To find the biaxial strain in the (001) plane at which the density of AlGa2As3 (Imm2) is 4.634 g/cm³, within 0.006 g/cm³, I ran a series of calculations with PBEsol in GPAW 26.7.0. Bear in mind that the calculations can be set up at -0.8, 0, +0.8 and +1.6 % and at no other settings.

My starting point was 0 %, and the result there was 4.705 g/cm³. The value so far was too high, and since stretching a crystal usually lowers its density, the next setting had to lie on the side that corrects this. I chose +0.8 %, which gave 4.667 g/cm³.

The last two runs, joined by a straight line, point to about +1.49 %. I ran the nearest setting available, +1.6 %, which came out at 4.631 g/cm³. Since this lies within the tolerance, the search was complete after three runs.